Effect of biaxial strain in the (001) plane on the mean nearest-neighbour distance of Al2GaInP4 (Cm)

Calculations with PBEsol, performed in VASP, are used to determine the biaxial strain in the (001) plane at which Al2GaInP4 (Cm) attains a mean nearest-neighbour distance of 2.363 Å, within 0.002 Å. The admissible settings for a run are limited to -4.5, -3, -1.5 and 0 %.

The first run, at 0 %, gives 2.377 Å.

At this stage the result was too high. It is known that stretching a crystal usually moves its atoms apart. Accordingly, the search moved to -1.5 %, where the calculated value was 2.363 Å. This result lies within the tolerance, and the search ended.